At which share of Li replaced by Na does the electronic permittivity of LiF (rock salt) reach 2.026, within 0.010? Calculations with PBEsol in the unnamed plane-wave code answer this. Each candidate setting must come from this list: 0, 25, 75 and 100 %.

A first calculation at 0 % yields 2.088. The search starts at an extreme setting, and the value there is too high. That leaves only one direction to go. Setting 25 % comes next and yields 2.023. This one is within the tolerance, and the search finishes.